Which of 11 crystals that contain nickel has a volume per atom of 21.9 Å³, within 0.4 Å³? We calculate the volume per atom with PET-OMat-S+D3(BJ) in UPET 0.3.1, one candidate at a time. Here is the mean atomic mass of each candidate, known before the search begins.

```
candidate           structure  mean atomic mass (u)
Lu3NiPt2Bi3              Imm2                   178
TiNiGe                   Pnma                    60
Ti2NiPtSi2             Pmc2_1                    68
LuNiSb           half-Heusler                   118
KNiF3        cubic perovskite                    31
K2NiCl4                P4/mmm                    40
NiRuGe2                Pmn2_1                    76
LuY2Ni3Sb3               P3m1                    99
YNiBi            half-Heusler                   119
Ti2AlNi2P                 R3m                    45
K4MgNi3F12              Im-3m                    29
```

For crystals that contain nickel, earlier results suggest that a higher mean atomic mass usually goes with a larger volume per atom. This helps us decide which candidate to try. First up is TiNiGe, for which we obtain 13.5 Å³. To bring the value up toward the target, we try YNiBi, with a higher mean atomic mass of 119 u. The result is 21.9 Å³. We are now close enough to the target of 21.9 Å³, and this crystal is the one we wanted.